**Screening of single layers for electron affinity**

The search seeks, among 10 single layers, one with an electron affinity of 5.974 eV to within 0.070 eV, calculating each candidate in turn with LDA in GPAW. The crystal structures were relaxed beforehand with PBE. The band gap of each candidate, known from earlier calculations, is listed below.

| candidate | band gap (eV) |
|---|---|
| MnPtS4 | 0.43 |
| Hf3Se2S4 | 0.80 |
| GaS | 2.18 |
| ZrS2 | 1.08 |
| WMoSe2S2 | 1.47 |
| MgCdCl4 | 4.03 |
| GaSe | 1.67 |
| ZrTiSnS6 | 0.34 |
| WMoSe4 | 1.45 |
| ZnCdCl4 | 3.91 |

Earlier results for single layers show that those with a larger band gap mostly have a smaller electron affinity, which guides the choice of candidates.

Calculation begins with MgCdCl4, whose electron affinity is 4.244 eV. To raise the result, WMoSe4, with a smaller band gap of 1.45 eV, is calculated next: 4.016 eV. Against the rule of thumb, WMoSe4 lies further from the target, a sign that band gap is not all that counts. Since the value is too low, ZrTiSnS6 follows, with its smaller band gap of 0.34 eV. The result is 6.263 eV. The last two results, joined by a straight line, point to a band gap near 0.48 eV. Among those left, MnPtS4 at 0.43 eV is closest, and it gives 5.947 eV. This meets the target of 5.974 eV within the tolerance, so the crystal is the one looked for.